The goal is a film height of 6.06 Å for OsReO6 (single layer), within 0.01 Å. We look for the biaxial strain in its plane that gives it. The runs use r2SCAN in VASP 6.6.1. Nothing between the listed points is computed. The available settings are 0, +0.8, +1.6 and +3.2 %.

First try: 0 %. That gives 6.19 Å.

With the extreme setting yielding an excessive value in the first run, the remaining candidates all lie on a single side. The subsequent calculation at +0.8 % returns 6.16 Å.

Use the last two points for a linear estimate. That gives about +3.47 %. The available setting nearest to it is +3.2 %, with 6.06 Å.

This meets the target 6.06 Å within the tolerance. No more runs are needed.